The question is which of 13 sheets that contain tellurium has a minimum direct gap of 0.853 eV, to within 0.020 eV. Candidates are calculated one after the other with PBE+D3(BJ) in GPAW. Previous calculations have determined the mean nearest-neighbour distance of all candidates. The table gives these results.

```
candidate                             form  mean nearest-neighbour distance (Å)
BiSb5Te6Se3                   single layer                               2.9761
ScInTe2S                      single layer                               2.7511
Sc2Te2Se                      single layer                               2.7709
Al2TeSe               parallel, Se over Te                               2.5495
BiSb7Te12                     single layer                               3.0128
Sb4Te5Se                          2 layers                               2.9924
BiSb3Te2Se4                   single layer                               2.8427
GaInTeSe     turned 180°, Se over a hollow                               2.6433
Bi2TeSe2              parallel, Se over Bi                               2.9395
As2Te3                        single layer                               2.7313
Mo2TeSe2S                         2 layers                               2.4916
InSb3Te5Se                    single layer                               2.9427
MoTe4Br                       single layer                               2.7716
```

Earlier results for sheets that contain tellurium show that the mean nearest-neighbour distance and the minimum direct gap mostly move in opposite directions. This trend guides the choice of candidates.

The calculation begins with MoTe4Br and yields 1.050 eV. This result is too high. A crystal with a larger mean nearest-neighbour distance is taken next. This is Bi2TeSe2, with a mean nearest-neighbour distance of 2.9395 Å, and it gives 0.855 eV. It meets the target of 0.853 eV within the tolerance. The search ends after two runs.